Among 9 crystals that contain titanium, which one has a formation energy of -1.80 eV/atom, to within 0.06 eV/atom? Each candidate is calculated in turn with PBE, using VASP. From previous calculations we already know the mean nearest-neighbour distance of each candidate. These values are collected in the following table.

```
candidate   structure  mean nearest-neighbour distance (Å)
HfTiNb2Si4       Pmmm                                2.624
Ti2NiS4          C2/m                                2.382
ZrTiN2            R3m                                2.033
TiZnBi2O6        Amm2                                1.940
TiWSe2          P-3m1                                2.591
Ti2PdPtGe4         Pm                                2.603
TiW5N6          P-31m                                2.177
TiNi             R-3m                                2.594
TiSiO4           Cmmm                                1.840
```

To guide the choice, we rely on earlier results for crystals that contain titanium: where the mean nearest-neighbour distance is larger, the formation energy is mostly higher as well.

The first candidate is TiWSe2, whose formation energy comes out at -0.27 eV/atom.

The value lies above the target, and the next choice is therefore ZrTiN2, with a smaller mean nearest-neighbour distance of 2.033 Å. Its result is -1.40 eV/atom.

Since the value is too high, we try TiZnBi2O6, whose mean nearest-neighbour distance is smaller at 1.940 Å. The result is -1.79 eV/atom.

That is within the tolerance, so the search ends here after three runs.